## Determination of the pressure that yields a target lattice parameter b in HfTi4N5 (Immm)

The aim is to identify the pressure for which HfTi4N5 (Immm) exhibits a lattice parameter b of 4.294 Å within 0.004 Å. The calculations employ PBE as implemented in VASP 6.6.1. Calculations could be carried out only at 0, 2, 4 and 8 GPa.

The first run, at 4 GPa, gives 4.301 Å. The value obtained so far is too high. Since pressure usually shortens the lattice parameters, the next run used 8 GPa, which gave 4.282 Å. With the target of 4.294 Å falling between the results for 4 GPa and 8 GPa, and no further setting available between them, the search ends without a result inside the tolerance. The nearest value, 4.301 Å, is obtained for 4 GPa. By linear interpolation, the target would correspond to approximately 5.5 GPa.